One candidate at a time, calculations with PBE in VASP determine the Young's modulus until one of 12 crystals that contain cadmium gives 60.9 GPa within 3.0 GPa. Earlier calculations provide the formation energy of every candidate. The table shows these values.

| candidate | structure | formation energy (eV/atom) |
|---|---|---|
| ZnCd3O4 | P-43m | −1.096 |
| ZnCd3Se3S | R3m | −0.638 |
| ZnCdGe2O6 | R3 | −1.478 |
| Li3Cd | Cu3Au type | −0.174 |
| Cd2Hg2SeS3 | P3m1 | −0.373 |
| ZnCd3Te2Se2 | Fmm2 | −0.532 |
| Cd4HgS5 | R3m | −0.531 |
| GaInCdSe4 | I-4 | −0.601 |
| Li4Zn3CdP4 | P-43m | −0.535 |
| MgCd3 | P-6m2 | −0.027 |
| Mg2BeCd2Te5 | R3m | −0.546 |
| BeCd2HgS4 | Pm | −0.553 |

Among crystals that contain cadmium, a higher formation energy mostly goes with a lower Young's modulus, according to earlier results. The search uses this to choose candidates. A calculation for Li3Cd, the first candidate, gives a Young's modulus of 27.8 GPa. The result falls short of the target. The search moves to a lower formation energy and takes GaInCdSe4 (−0.601 eV/atom), which gives 41.4 GPa. The last two results, joined by a straight line, point to a formation energy of about −1.213 eV/atom. ZnCd3O4 (−1.096 eV/atom) lies nearest and gives 60.5 GPa. The search ends here, after three runs, with this crystal as the answer.